**Tuning the mean nearest-neighbour distance of NbMo2 (CdI2 type) through the shear strain between [1-100] and [0001]**

For NbMo2 (CdI2 type), we search for the shear strain between [1-100] and [0001] that gives a mean nearest-neighbour distance of 2.7568 Å, within 0.0010 Å, using PET-OMat-S as implemented in UPET. We compute this quantity only at 0, +1.5, +3 and +4.5 %.

At 0 %, the calculation yields 2.7692 Å. Because the first run sits at an extreme setting and its value exceeds the target, every remaining candidate lies on one side. The next run uses +1.5 % and yields 2.7627 Å.

Drawing a straight line through the two latest results places the target at about +2.9 %. At the nearest setting, +3 %, we find 2.7563 Å. With this value inside the tolerance around the target of 2.7568 Å, the search concludes.